A crystal with a chosen bulk modulus among crystals that contain zirconium

The task is to find, among 10 crystals that contain zirconium, a crystal whose bulk modulus is 163.3 GPa within 4.0 GPa. Calculations with SevenNet-0 in SevenNet treat one candidate after another. Earlier calculations give the volume per atom of each candidate:

| candidate | volume per atom (Å³) |
|---|---|
| ZrP (rock salt) | 18.635 |
| Zr3Ni2RuSi3 (P3m1) | 17.351 |
| Sr2ZrNbO6 (P4/mmm) | 14.259 |
| ZrV3 (Fm-3m) | 15.774 |
| ZrHfCd2O6 (P4/mmm) | 14.045 |
| ZrHf3W2N6 (R3) | 11.222 |
| ZrTiPb2O6 (P4/mmm) | 13.804 |
| ZrC (rock salt) | 13.167 |
| ZrHf2Ti3Al2Ni (Pm) | 18.153 |
| ZrTi2TaO8 (Cmm2) | 11.762 |

Among crystals that contain zirconium, a larger volume per atom has mostly gone with a lower bulk modulus in earlier results, and the search uses this.

For ZrHf2Ti3Al2Ni, calculated first, the result is 101.9 GPa. Too low. The next candidate should have a smaller volume per atom, so we take ZrHfCd2O6 (14.045 Å³). Its result is 149.2 GPa. The last two results, joined by a straight line, reach the target at a volume per atom of about 12.820 Å³. Next comes ZrC, the closest left at 13.167 Å³, which gives 242.7 GPa. A straight line through the last two results puts the target at a volume per atom of about 13.913 Å³. Of the remaining candidates, ZrTiPb2O6 comes nearest, with 13.804 Å³, and it gives 164.1 GPa. That settles the search: this crystal is the one wanted.